# Screening of crystals of four elements by shear modulus

A shear modulus of 49.0 GPa, within 2.0 GPa, was sought among 9 crystals of four elements by calculating one candidate at a time with SevenNet-0 in SevenNet 0.13.0.

Values of the formation energy, obtained in earlier calculations, are available for all candidates and are listed below.

```
candidate    structure  formation energy (eV/atom)
NiAu2Pd3Sn2       Pmm2                      -0.280
Sr2ZrRuO6         C2/m                      -2.534
Li2Ag2SO          Immm                      -0.825
Ga3InSb2P2         R3m                      -0.196
Sr2RuPbO6       P4/mmm                      -1.688
Mg2HfSiO6           R3                      -2.921
TaWMoP3           P3m1                      -0.658
Co3NiSiGe         P3m1                      -0.338
Hf2TiVSi4           Pm                      -0.676
```

The selection was guided by earlier results for crystals of four elements, in which a higher formation energy is mostly accompanied by a lower shear modulus.

A value of 8.2 GPa was obtained for the first candidate, NiAu2Pd3Sn2. Too low a result led to the choice of a crystal with a lower formation energy, namely Sr2RuPbO6 (-1.688 eV/atom), which yielded 48.1 GPa. This crystal is thus the one that was looked for, and no further candidates were calculated.